For Lu2CoRhC2 (Pmmm), I look for the biaxial strain in the (100) plane at which the in-plane stress comes to -2.752 GPa, within 0.500 GPa, using PET-OMat-S in UPET. Keep in mind that the setup allows -1.5, -0.75, +0.75 and +1.5 % and nothing else.

My first run is at +0.75 %. It gives 2.678 GPa. At this point the result is too high, and more stretching needs more tensile stress. That points to -0.75 %, and the run there gives -2.689 GPa. This meets the target -2.752 GPa within the tolerance, so no further runs are needed.